Candidates: 15 crystals of space group R3m. Wanted: an effective hole mass of 0.33 mₑ, tolerance 0.06 mₑ. The effective hole mass is computed candidate by candidate with LAK in VASP. Before these calculations, the geometries were relaxed with PBEsol. Earlier calculations give the minimum direct gap for every candidate. These values are listed here.

```
candidate    minimum direct gap (eV)
Y2ScInN4                        2.09
Si7Ge                           2.03
Y2Pd2SiTe                       0.83
Zn4CdSe5                        1.90
MgScGaO4                        4.21
Ga3In4AsP6                      1.07
ScInN2                          2.05
MgPb4TeSe4                      0.97
AlIn4P5                         2.00
Ca3BiPO8                        2.15
Rb2TeBr3Cl3                     2.74
Y2GaInN4                        1.92
MgZn3Cd3Se7                     1.80
Cd5SeS4                         1.55
Pb5Te2Se2S                      1.02
```

Guide for this search: among crystals of space group R3m, those with a larger minimum direct gap mostly have a larger effective hole mass. This comes from earlier results.

Y2Pd2SiTe is calculated first. It gives 0.21 mₑ. The value is too low, so the search moves to a larger minimum direct gap. MgPb4TeSe4 has 0.97 eV, and its result is 0.17 mₑ. The rule of thumb fails for MgPb4TeSe4. Other factors besides the minimum direct gap matter. The search continues. Since the value is below the target, Ga3In4AsP6 is chosen for its larger minimum direct gap (1.07 eV). Result: 0.31 mₑ. This is the crystal the search was for. The search ends.